We want the formation energy of SrPb3 (Cu3Au type) to come to -0.3643 eV/atom, give or take 0.0007 eV/atom, by changing the share of Pb replaced by Sn. Each run is a calculation with PBE in GPAW 26.7.0. Only the following settings are available for runs: 0, 33.3, 66.7 and 100 %.

The first run, at 100 %, gives -0.3736 eV/atom.

An initial calculation at the limit of the range gave a value below the target. Only settings in one direction are therefore left, and 66.7 % follows with -0.3638 eV/atom.

We can stop here: at 66.7 % the value is -0.3638 eV/atom, close enough to the target of -0.3643 eV/atom.

Interpolated between the runs, the value would equal -0.3643 eV/atom at roughly 68.4 %.